The strain along [11-20] under uniaxial stress is sought at which the uniaxial stress of PtSeS (P3m1) comes to 0.74 GPa (tolerance 0.10 GPa). Method: r2SCAN+D3(BJ) in VASP 6.6.1. The search is restricted to the settings -1, -0.5, +0.5 and +1 %.

The first run, at +1 %, gives 1.44 GPa. More stretching needs more tensile stress. With the value too high, the search moves to +0.5 %, which gives 0.71 GPa. This lies within the tolerance. Done after two runs. Exactly 0.74 GPa would need about +0.521 %, by interpolation between runs.